We calculate the volume per atom of TlCuSe2 (I-42d) with MACE-MPA-0 in MACE 0.3.16 at several values of the biaxial strain in the (001) plane until it equals 26.47 Å³ within 0.02 Å³. Runs can be made at -0.75, 0, +0.75 and +1.5 % only.

A first run at 0 % yields 26.59 Å³. The value is too high. Since stretching a crystal usually gives it more volume, the next setting is -0.75 %, which gives 26.47 Å³. The target of 26.47 Å³ is met within the tolerance, and the search stops here.